### Screening crystals of four elements for a target elastic constant C13

Among 11 crystals of four elements, the aim is an elastic constant C13 of 33.6 GPa within 5.0 GPa. Candidates are calculated one after another with PBEsol in the unnamed plane-wave code. Earlier calculations give the following values of volume per atom for the candidates.

| candidate | volume per atom (Å³) |
|---|---|
| ZrVWC2 (R3m) | 11.98 |
| Ba2Ti3PbO9 (P-3m1) | 12.36 |
| Sc2Zn4FeGe2 (I4/mmm) | 16.41 |
| ZrTiCo2Bi2 (P-4m2) | 18.47 |
| Al3Ga2AsP4 (R3m) | 20.79 |
| YSc2GaN4 (I4/mmm) | 11.68 |
| In3SbAsP (P3m1) | 29.28 |
| TaMoCO (P3m1) | 10.70 |
| ZnAlSbSe (R3m) | 25.86 |
| GaCu2BS4 (I-42m) | 15.91 |
| VWPC (R3m) | 11.82 |

In earlier results for crystals of four elements, those with a larger volume per atom were mostly the ones with a lower elastic constant C13. This is used to pick the next candidate.

1. A first calculation, for VWPC, yields an elastic constant C13 of 185.1 GPa.
2. This is too high, so a crystal with a larger volume per atom comes next: In3SbAsP, whose volume per atom is 29.28 Å³. It gives 31.0 GPa.

That is close enough to 33.6 GPa, so the search stops after two runs.